The question here is which of 11 crystals that contain tungsten has an elastic constant C11 of 442 GPa, within 2 GPa. We calculate the elastic constant C11 one candidate at a time with GFN1-xTB in tblite.

We start from what earlier calculations tell us about the volume per atom of each candidate:

| candidate | volume per atom (Å³) |
|---|---|
| NbW3SeS7 (P3m1) | 17.1 |
| NbW3Se2S6 (P3m1) | 17.2 |
| ZrW3Se8 (P-6m2) | 20.1 |
| WSeS (P6_3mc) | 17.8 |
| WMoSe2S2 (P-6m2) | 18.2 |
| NbWMo2S8 (P3m1) | 17.1 |
| TaW6 (I4/mmm) | 16.8 |
| ZrW3Se5S3 (P3m1) | 19.2 |
| LiW6Se8 (R-3) | 19.6 |
| WS2 (R3m) | 16.9 |
| WSeS (P-6m2) | 17.9 |

Among crystals that contain tungsten, earlier results show that a larger volume per atom mostly comes with a lower elastic constant C11. This guides which candidate we try next.

We start with WS2, and its elastic constant C11 comes out as 207 GPa.

With the value below the target, TaW6 is tried next for its smaller volume per atom of 16.8 Å³. The result is 442 GPa.

This result is close enough to 442 GPa, which makes it the crystal we were after.